For CdCu2SiSe2S2 (Fmm2), we seek the pressure giving a lattice parameter b of 7.8012 Å, with a tolerance of 0.0030 Å, from PBEsol calculations carried out in the unnamed plane-wave code. Calculations are available only at 0, 0.5, 1 and 2 GPa.

Starting at 0 GPa, we obtain 7.8541 Å. The value so far is too high. Since pressure usually shortens the lattice parameters, the next run used 1 GPa, which gave 7.8268 Å. A straight line through the last two runs reaches the target at about 1.94 GPa. The nearest available setting, 2 GPa, gives 7.8013 Å. The result meets the target of 7.8012 Å within the tolerance, ending the search after three runs.